Among 10 crystals of space group Pm, we searched for one with a transverse speed of sound of 1.898 km/s to within 0.100 km/s. Each candidate was calculated in turn with MACE-MPA-0 as implemented in MACE. The mean nearest-neighbour distance of each candidate is known from earlier calculations and is listed below.

```
candidate      mean nearest-neighbour distance (Å)
CoNi2PdGe4                                   2.380
HfTi2IrSi4                                   2.486
Zr3TaSi4                                     2.561
Ti5Ni4Pt4Ge3                                 2.505
Sc4GaInN6                                    2.199
MnCo4W3P4                                    2.262
In3SbAsP                                     2.660
Ti2V2Si3Ge                                   2.450
Zn3Ag3Sn2                                    2.780
Cd3Ni2AgPtSn3                                2.688
```

In earlier results for crystals of space group Pm, crystals whose mean nearest-neighbour distance is larger mostly have a lower transverse speed of sound. We rely on this trend when selecting candidates. For the first candidate, HfTi2IrSi4, the transverse speed of sound came out as 2.621 km/s. The value was too high. The next candidate, Zr3TaSi4, has a larger mean nearest-neighbour distance of 2.561 Å, and it gave 3.901 km/s. The result for Zr3TaSi4 moved away from the target, against the rule of thumb. So the mean nearest-neighbour distance is not all that counts. To lower the result, the next candidate needed a larger mean nearest-neighbour distance. Cd3Ni2AgPtSn3, with 2.688 Å, gave 1.650 km/s. A linear estimate based on the last two results points to a mean nearest-neighbour distance of about 2.674 Å. The next candidate was therefore In3SbAsP, at 2.660 Å, which gave 1.945 km/s. It is therefore the crystal that was looked for. The search required four runs.